Problem: which of 15 crystals that contain sulfur has a heat capacity at 300 K of 22.1 J/(K·mol of atoms), to within 0.1 J/(K·mol of atoms)? We calculate the heat capacity at 300 K with PET-OMAD-S in UPET 0.3.1, one candidate at a time. The mean atomic mass is already known for every candidate and is listed below.

```
candidate,structure,mean atomic mass (u)
Zn2TeS,P-4m2,72.60
YScS2,P4/mmm,49.50
CdZnS2,P3m1,60.48
Mg3ZnS4,P-43m,33.32
ZnHgS2,P3m1,82.52
Cu2ZnSnS4,I-42m,54.93
CaPbS2,P4/mmm,77.85
MgSiS3,R-3,29.71
MgS,zinc blende,28.18
ZnCd2S3,Imm2,64.40
Zn3Te2S,I-4m2,80.57
Sr4SeS3,Pm-3m,65.70
Li2S,antifluorite,15.31
CdHgSeS,P3m1,106.01
Cd3Te2S,I-4m2,104.08
```

In earlier work on crystals that contain sulfur, crystals with a higher mean atomic mass mostly had a higher heat capacity at 300 K. We rely on this trend, within crystals that contain sulfur, to pick the next candidate.

Our first candidate, MgSiS3, gives 21.7 J/(K·mol of atoms). With the value too low, the next choice is Mg3ZnS4, which has a higher mean atomic mass of 33.32 u and gives 22.2 J/(K·mol of atoms). The search ends here, since this is the crystal we wanted.